Using r2SCAN in VASP 6.6.1, I looked for the pressure at which the volume per atom of GaCu6Sb (Pmm2) equals 12.827 Å³ to within 0.060 Å³. I could only run the calculations at 0, 5, 10 and 15 GPa, so the answer has to come from those settings.

At 0 GPa, the result is 13.317 Å³. So far the value was too high. It is well established that pressure lowers the volume per atom, so the next setting to try was 10 GPa, and it gave 12.457 Å³. Drawing a straight line through the last two results, I expect the target near 5.7 GPa. I ran the closest available setting, 5 GPa, and got 12.842 Å³. That is close enough to the target of 12.827 Å³, so the search ends after three runs.

Here is the full record of those runs, in the order they were made.

```
pressure (GPa)  volume per atom (Å³)
0                             13.317
10                            12.457
5                             12.842
```